The band gap of 15 crystals of space group I-4 is calculated one by one with PBEsol in FLEUR MaX-R8.1 until one comes within 0.100 eV of 1.901 eV. All structures used here had first been relaxed with r2SCAN.

The mean atomic mass of each candidate is already known and is listed below.

\begin{tabular}{lr}
\hline
candidate & mean atomic mass (u) \\
\hline
MgZnGaAgS4 & 49.4 \\
In2CuAgTe4 & 113.9 \\
AlGaTe5 & 105.0 \\
Al2CdTe4 & 96.7 \\
ZnAlGaSe4 & 68.3 \\
MgZnAlCuTe4 & 86.3 \\
Si2Ge4SnPb & 84.1 \\
SiSnPb2Sb4 & 131.0 \\
InTlTeS4 & 82.1 \\
BAsO4 & 25.0 \\
AlGaCu2S4 & 44.0 \\
GaAuSiSe4 & 87.2 \\
ZnBeGe2N4 & 34.5 \\
Mg2GeSnP4 & 45.5 \\
MgHgPb2As4 & 117.4 \\
\hline
\end{tabular}

Since earlier results for crystals of space group I-4 show that those with a higher mean atomic mass mostly have a smaller band gap, the mean atomic mass of each candidate offered a guide to where its band gap would lie.

For the first candidate, In2CuAgTe4, the calculated band gap is 0.000 eV. This is too low, so a crystal with a lower mean atomic mass is next: ZnAlGaSe4, whose mean atomic mass is 68.3 u. It gives 1.881 eV. This is the crystal sought, since its result meets the target of 1.901 eV.